Target: a mean nearest-neighbour distance of 1.8536 Å within 0.0020 Å for Mg2SiGeN4 (I-4). Variable: pressure. Calculations: PBE, GPAW 26.7.0. Only the settings 0, 2.5, 5 and 10 GPa are available for calculation.

The first run is at 0 GPa and gives 1.8707 Å. The value is too high. Given that pressure usually brings the atoms closer together, the appropriate next setting is 5 GPa. The run with 5 GPa gives 1.8548 Å. This is within the tolerance, and the search ends.